The aim is to find, among 14 crystals of space group Pmmm, one with a formation energy of -1.9559 eV/atom within 0.0700 eV/atom. Candidates are calculated one by one using r2SCAN in VASP.

Each candidate's mean nearest-neighbour distance has already been calculated. The values are summarised in the table below.

| candidate | mean nearest-neighbour distance (Å) |
|---|---|
| HfTi3C2N2 | 2.15 |
| Al6Cu5Pt | 2.57 |
| Al6Cu5Ir | 2.55 |
| HfTi3Si4 | 2.64 |
| HfWO4 | 2.03 |
| AlInSe2 | 2.63 |
| Ba2LaAu3O7 | 2.23 |
| TaIrO4 | 2.00 |
| Ba2LaAg3O7 | 2.22 |
| Ta3As5 | 2.72 |
| Ta2Ni5Pd5 | 2.62 |
| Ba2LaCu3O7 | 2.11 |
| SnPb3Te2Se2 | 3.15 |
| MgZn3O4 | 2.12 |

Among crystals of space group Pmmm, a larger mean nearest-neighbour distance has mostly gone with a higher formation energy in earlier results. The search uses this to decide which candidate to try.

For the first candidate, AlInSe2, the result is -0.5737 eV/atom. The result lies above the target. We therefore move to a smaller mean nearest-neighbour distance and try Ba2LaCu3O7 (2.11 Å), which gives -2.0648 eV/atom. Drawing a straight line through the two most recent results points to a mean nearest-neighbour distance near 2.15 Å. We therefore try HfTi3C2N2 (2.15 Å) and obtain -1.5366 eV/atom. As the value exceeds the target, a crystal with a smaller mean nearest-neighbour distance is chosen next. This is MgZn3O4, at 2.12 Å, and the result is -1.9293 eV/atom. With this result inside the tolerance, the crystal sought has been found.